At which pressure does the lattice parameter c of In2PI (P-6m2) reach 18.42 Å, within 0.10 Å? Calculations with rev-vdW-DF2 in VASP answer this. Runs are possible at 0, 1, 2 and 4 GPa and at no other setting.

Starting at 4 GPa, we obtain 17.48 Å.

It is known that pressure usually shortens the lattice parameters. Since the value so far is too low, this points the search toward 1 GPa, and that setting gives 18.85 Å.

A linear estimate based on the last two runs gives about 1.9 GPa. Running at the nearest setting, 2 GPa, yields 18.39 Å.

This meets the target of 18.42 Å within the tolerance, and the search ends.